Using optB88-vdW in CP2K 2026.2, I searched for the pressure at which the calculated lattice parameter a of Hf2SiC (R-3m) equals 3.25 Å to within 0.01 Å. Calculations can be carried out only at the following settings: 0, 2, 4 and 8 GPa.

The first run, at 0 GPa, gave 3.31 Å. It is known that pressure usually shortens the lattice parameters. As my value so far was too high, I moved to 2 GPa, where the calculation gave 3.29 Å. The result approached the target but did not reach it. Going on to 4 GPa gave 3.28 Å. A straight line through the last two runs reaches the target at about 10.0 GPa. The nearest available setting is 8 GPa, which gave 3.26 Å. This lies within the tolerance around the target of 3.25 Å, so I ended the search after four runs.

For reference, I give every run in the following table, in the order in which it was performed.

| pressure (GPa) | a (Å) |
|---|---|
| 0 | 3.31 |
| 2 | 3.29 |
| 4 | 3.28 |
| 8 | 3.26 |